For InP (zinc blende), the biaxial strain in the (001) plane is sought at which the minimum direct gap equals 1.013 eV to within 0.009 eV. The calculations use GLLB-SC in GPAW. The crystal structures had been relaxed beforehand with a different method, PBE. Calculations are possible at -1, -0.5, 0, +0.5 and +1 % and at no other settings.

The first run, at -0.5 %, gives 1.181 eV. Since the result lies above the target and the direction is not yet known, a second run is made at -1 %, giving 1.192 eV. The last step led away from the target. Turning to the other side, the run at +0.5 % gives 1.091 eV. The last step did not go far enough. Continuing to +1 % gives 1.013 eV. Since this is within the tolerance, the search is closed, having taken four runs in total.